Goal: find a crystal among 12 crystals of the CsCl type with a melting point of 1914.7 K ± 70.0 K. Each candidate gets its own r2SCAN run in VASP. Melting was simulated with a machine-learned potential, and the result corrected to r2SCAN.

Here is the bulk modulus for each candidate, taken from earlier calculations.

| candidate | bulk modulus (GPa) |
|---|---|
| AlCo | 199.4 |
| AlRu | 224.1 |
| GaNi | 175.2 |
| CsBr | 15.6 |
| TiRu | 230.7 |
| AlRh | 216.0 |
| MgRh | 129.8 |
| InRh | 172.2 |
| MgAg | 71.4 |
| ZrRu | 193.1 |
| ScRu | 151.9 |
| CsCl | 18.7 |

Among crystals of the CsCl type, a higher bulk modulus has mostly gone with a higher melting point in earlier results, so the search uses that as a guide.

Starting with AlRh, the calculated melting point is 2677.6 K.

Too high. Going to a lower bulk modulus, I picked MgRh (129.8 GPa), which gives 1704.2 K.

A linear estimate from the two most recent results suggests a bulk modulus of approximately 148.4 GPa. The nearest remaining candidate is ScRu, with 151.9 GPa, which yields 1903.3 K.

That matches the target of 1914.7 K, and the search is done after three runs.